## Selection of a crystal from crystals of space group P-3m1 by its minimum direct gap

The search is for a crystal among 11 crystals of space group P-3m1 whose minimum direct gap is 2.90 eV within 0.10 eV. Calculations with PBE in Quantum ESPRESSO 7.5 are done for one candidate at a time. Values of formation energy known from earlier calculations are listed below for each candidate:

```
candidate,formation energy (eV/atom)
HgPb2S3,-0.3506
ScInN2,-0.7948
Cs2TlPb3I9,-0.9806
Na5LiF6,-2.7238
ZrSiO4,-2.8539
Ca4Nb2O9,-2.8430
K3LiCr2O8,-2.0383
Sr4Nb2O9,-2.8736
KAu3O2,-0.3567
Cs2NaPb3I9,-1.0330
HfTi2Pb3O9,-2.3695
```

Previous results on crystals of space group P-3m1 were used as a guide. For these, a higher formation energy has mostly been accompanied by a smaller minimum direct gap. A first calculation for KAu3O2 yields 1.79 eV. This is too low, so a crystal with a lower formation energy is taken next: Cs2TlPb3I9, with a formation energy of -0.9806 eV/atom. It gives 1.51 eV. The result for Cs2TlPb3I9 moved away from the target, against the rule of thumb, so formation energy is evidently not all that matters. The search is continued. As the result is below the target, K3LiCr2O8 was chosen next for its lower formation energy (-2.0383 eV/atom). This gives 2.88 eV. This is therefore the crystal that was being looked for, with the target of 2.90 eV met within tolerance.